To settle which strain along [0001] under uniaxial stress yields a transverse strain of 0.28 % for Hf4TiC2N3 (R3m), within 0.04 %, a series of PET-MAD-S 1.6 calculations was run in UPET. Runs are available at -1.5, -0.75, +0.75 and +1.5 % and at no other settings.

To begin with, a run at -1.5 % gives 0.36 %.

It is known that a crystal that is stretched in one direction usually shrinks across it. Since the value found so far is too high, the search shifts accordingly to -0.75 %, where the result is 0.18 %.

The search closes without a match. The target of 0.28 % lies between the results for -1.5 % and -0.75 %, two adjacent settings, but both miss by more than the tolerance allows. Of the pair, -1.5 % comes nearest with 0.36 %. Interpolating linearly between them puts the target at about -1.17 %.